Calculations with PET-OMat-S, run in UPET, are used to locate the share of P replaced by N at which the density of Ga5As2P3 (R3m) comes to 4.491 g/cm³, with a tolerance of 0.060 g/cm³. Calculations are available at 0, 33.3, 66.7, 83.3 and 100 % and at no other settings.

At 100 %, the starting point, the result is 5.619 g/cm³. Too high a value from the first run, made at the end of the available range, leaves only one direction open. The next run therefore uses 66.7 % and gives 5.107 g/cm³. A linear estimate from the last two results puts the target near 27 %. The closest setting that can be used is 33.3 %, where the result is 4.789 g/cm³. According to a straight line through the two most recent results, the target lies at about 2 %. Since the nearest setting available is 0 %, the next run is made there and gives 4.465 g/cm³. This lies within the tolerance of the target, and the search ends after four runs.